The aim is to find, among 12 films that contain molybdenum, one whose work function is 4.589 eV to within 0.040 eV. Each candidate is calculated in turn with PBE, using the unnamed plane-wave code. Below is the mean nearest-neighbour distance of each candidate, as found in earlier calculations.

| candidate | crystal structure | film | mean nearest-neighbour distance (Å) |
|---|---|---|---|
| MoSiC2(11-20) | P3m1 | 6.2 Å | 1.883 |
| Ru3Mo(0001) | P6_3/mmc | 12.9 Å | 2.599 |
| Ta2Mo3(010) | Fmmm | 6.9 Å | 2.720 |
| TaW2MoSi8(100) | – | 9 Å, Ta at the surface | 2.561 |
| AlWMo2N4(010) | Cm | 4.6 Å | 1.906 |
| W2MoSi4Ge2(010) | Imm2 | 19.6 Å | 2.603 |
| MoSiGe(100) | Pmn2_1 | 5.1 Å | 2.523 |
| WMo3Si2Ge2(100) | – | 10 Å, W at the surface | 2.519 |
| NiMoSi(110) | half-Heusler | 7.9 Å | 2.383 |
| Co3Mo(10-10) | P6_3/mmc | 13.3 Å | 2.467 |
| MoP(11-20) | NiAs type | 12.9 Å | 2.401 |
| Na3WMo2O6(100) | C2/m | 15.2 Å | 2.112 |

In earlier results for films that contain molybdenum, the ones whose mean nearest-neighbour distance is larger mostly have a work function that is larger, so the mean nearest-neighbour distance is a useful guide here.

First up is Ta2Mo3(010), with a work function of 4.729 eV.

The value lies above the target, and W2MoSi4Ge2(010), whose mean nearest-neighbour distance of 2.603 Å is smaller, is tried next. The result is 4.828 eV.

With W2MoSi4Ge2(010), the result went the wrong way despite the rule of thumb. The mean nearest-neighbour distance is not the whole story, but we continue. Being too high, this points towards a smaller mean nearest-neighbour distance. The candidate Co3Mo(10-10), with a mean nearest-neighbour distance of 2.467 Å, gives 4.600 eV.

With that, the crystal we were after is found, after three runs.